Search over pressure for a target mean nearest-neighbour distance of SiS2 (P3_221)

The aim is a mean nearest-neighbour distance of 2.117 Å for SiS2 (P3_221), within 0.001 Å, and the pressure needed for it is determined by calculation (HISS, the unnamed code). For this question, results can be obtained at 0, 1.5, 3 and 4.5 GPa only.

A first run was made at 0 GPa, giving 2.123 Å. It is known that pressure usually brings the atoms closer together. As the current value is too high, 1.5 GPa is chosen for the next run, and a value of 2.117 Å is obtained. This agrees with the target of 2.117 Å within the tolerance. The search is therefore completed, after two runs.